**Adjusting biaxial strain in the (001) plane to reach a chosen mean nearest-neighbour distance in Zn2CdHgTe4 (Cm)**

This workflow looks for the biaxial strain in the (001) plane that brings the mean nearest-neighbour distance of Zn2CdHgTe4 (Cm) to 2.7053 Å, allowing a deviation of 0.0009 Å, and answers the question with r2SCAN calculations in VASP 6.6.1. Calculations are limited to a fixed set of settings, namely -1, -0.5, 0, +0.5 and +1 %.

At −0.5 %, the starting point, the result is 2.6936 Å. It is known that stretching a crystal usually moves its atoms apart. With the value so far too low, the workflow continues on the side this indicates and calculates +0.5 %, which yields 2.7016 Å. A linear estimate based on the last two runs gives about +0.96 %, and the run at the nearest available setting, +1 %, results in 2.7054 Å. Since the result falls inside the tolerance, the search is complete after three runs.